A wanted band gap among crystals of three elements: work so far

My aim is a crystal among 11 crystals of three elements with a band gap of 4.85 eV, give or take 0.10 eV. I run TASK calculations in VASP for one candidate after another. Before these calculations, the structures had been relaxed with HSE06.

The mean atomic mass of each candidate is already known and is listed below.

```
candidate                  mean atomic mass (u)
AlCuTe2 (I-42d)                            86.4
Al2TeS2 (I4_1md)                           49.1
Ga3PN2 (Cmc2_1)                            44.7
LiGaO2 (R-3m)                              27.2
Si3Ge3N8 (C2)                              29.6
GaBN2 (R3m)                                27.1
KTaO3 (cubic perovskite)                   53.6
ZrGeO4 (I4_1/a)                            38.0
LaAlO3 (cubic perovskite)                  42.8
CuBS2 (I-42d)                              34.6
Mg2CdSe3 (Cc)                              66.3
```

For crystals of three elements, the band gap is mostly smaller where the mean atomic mass is higher, according to earlier results. This guided my choice.

The first calculation, for AlCuTe2, gives 2.36 eV. The value is too low. So the next pick is LaAlO3, whose mean atomic mass is lower, at 42.8 u. It gives 4.86 eV. With this result, I have found the crystal I was looking for, after two runs.